The aim is to find which of 13 crystals that contain chromium has a longitudinal speed of sound of 7.126 km/s, to within 0.200 km/s. The longitudinal speed of sound is calculated for one candidate at a time with PET-OMat-S in UPET 0.3.1.

Earlier calculations give the following values of mean nearest-neighbour distance for the candidates.

| candidate | mean nearest-neighbour distance (Å) |
|---|---|
| TaCrMo2P4 (Pmm2) | 2.43 |
| CrMoAs4 (P2/m) | 2.51 |
| Cr4W3MoN8 (P-3m1) | 2.09 |
| NbCr2Al2MoC2 (P3m1) | 2.20 |
| TiCrN2 (P4/mmm) | 2.09 |
| Sr2HfCrO6 (P4/mmm) | 2.12 |
| Cr4AlGa (P4/nmm) | 2.48 |
| CrFeSb2 (P-3m1) | 2.64 |
| NbCr3C4 (Pmmm) | 2.05 |
| CrAgTe2 (P-3m1) | 2.84 |
| CrAu7 (Fm-3m) | 2.92 |
| ZrCr3CN3 (P3m1) | 2.06 |
| Ta3CrCN3 (Pm) | 2.16 |

Previous results show a tendency, within crystals that contain chromium, for a larger mean nearest-neighbour distance to go with a lower longitudinal speed of sound. This informs the order in which candidates are examined.

1. The first candidate is Ta3CrCN3, whose longitudinal speed of sound comes out at 6.777 km/s.
2. The result lies below the target. The next choice, Cr4W3MoN8, has a smaller mean nearest-neighbour distance of 2.09 Å and gives 7.057 km/s.

The result is within tolerance of the target, which identifies this as the crystal sought.